Target longitudinal speed of sound: a search through crystals that contain indium

Aim of this series: pick out, from 14 crystals that contain indium, a crystal with a longitudinal speed of sound of 6.8 km/s within 0.1 km/s, calculating one candidate at a time with MACE-MPA-0 in MACE 0.3.16. Earlier calculations had given the mean nearest-neighbour distance for every candidate. These values are listed below.

| candidate | structure | mean nearest-neighbour distance (Å) |
|---|---|---|
| Hf2InN | P6_3/mmc | 2.45 |
| GaIn3BiAs3 | Amm2 | 2.68 |
| InCuPt | half-Heusler | 2.61 |
| In8As4P3N | R3m | 2.50 |
| Ba2LaInCu2O7 | Pmm2 | 2.17 |
| AlGa2InO6 | P-3m1 | 1.98 |
| Mg2InTlH6 | P4/mmm | 2.15 |
| ScAl4Ga2InO12 | P1 | 1.86 |
| InNi2CuSb | P3m1 | 2.53 |
| Al2GaInP2N2 | Pm | 2.09 |
| In5Sb2As3 | I-4m2 | 2.74 |
| Na2CrInO4 | C2/m | 2.17 |
| ZrIn2N3 | Immm | 2.32 |
| AlInAu6 | P4/mmm | 2.89 |

The next candidate was chosen using earlier results for crystals that contain indium, in which a larger mean nearest-neighbour distance mostly came with a lower longitudinal speed of sound.

A first calculation on InCuPt gave a longitudinal speed of sound of 3.2 km/s. Too low, so a crystal with a smaller mean nearest-neighbour distance was taken next: AlGa2InO6 (mean nearest-neighbour distance 1.98 Å). It gave 6.9 km/s. The value fell within the tolerance, so the search ended with this crystal.